**Adjusting biaxial strain in the (010) plane to reach a set density of states near the Fermi level for LaAg2 (Imma)**

Aim: find the biaxial strain in the (010) plane at which LaAg2 (Imma) has a density of states near the Fermi level of 0.84 states/eV per atom, within 0.01 states/eV per atom. Calculations with PBEsol in VASP. Settings that can be run are limited to 0, +1, +2 and +3 %.

Starting at +3 %, the result is 0.90 states/eV per atom. The starting setting was the end of the available range, and its value was too high. The search can move in one direction only. Next: +2 %, giving 0.87 states/eV per atom.

The last two runs, joined by a straight line, put the target near +1.0 %. At +1 %, the nearest setting, the result is 0.84 states/eV per atom. The target was 0.84 states/eV per atom, and this result is within tolerance. Done.